The goal is to find, among 13 films that contain niobium, a crystal with a density of states near the Fermi level of 0.635 states/eV per atom. A deviation of 0.010 states/eV per atom is accepted. The density of states near the Fermi level of each candidate is computed separately with PBE in the unnamed plane-wave code.

Earlier calculations provide one mean nearest-neighbour distance per candidate. The table lists these values.

| candidate | crystal structure | film | mean nearest-neighbour distance (Å) |
|---|---|---|---|
| TaNb2CN2(010) | Imm2 | 4.4 Å | 2.14 |
| TiNbAlC(11-20) | P6_3mc | 7.7 Å | 2.26 |
| Ta3Nb2Si10(0001) | – | 11 Å, Nb at the surface | 2.59 |
| HfTaNb2C3(11-20) | R3m | 4.8 Å | 2.11 |
| HfNbW2C3(11-20) | R3m | 7.9 Å | 2.09 |
| HfNbAlC(10-10) | P-3m1 | 11.1 Å | 2.35 |
| TaNbCN(11-20) | R3m | 9.5 Å | 2.11 |
| NbMoN2(11-20) | P3m1 | 4.4 Å | 2.07 |
| NbMnGe4(100) | C2/m | 4.2 Å | 2.65 |
| Ta2NbO6(10-10) | P-3m1 | 6.3 Å | 1.96 |
| Zr3HfNb2C3N3(10-10) | P31m | 4.8 Å | 2.08 |
| TiNbSiGe(010) | Cm | 5.4 Å | 2.50 |
| TiNbO4(010) | Cmmm | 3.4 Å | 1.95 |

For films that contain niobium, earlier results link the mean nearest-neighbour distance and the density of states near the Fermi level. Where the mean nearest-neighbour distance is larger, the density of states near the Fermi level is mostly higher. This guides the selection.

We start with HfNbW2C3(11-20). The calculation gives 0.527 states/eV per atom. Too low, so we move to a larger mean nearest-neighbour distance. The candidate is TiNbAlC(11-20), at 2.26 Å. The calculation yields 0.634 states/eV per atom. TiNbAlC(11-20) gives 0.634 states/eV per atom, which meets the target. Two runs were made in all.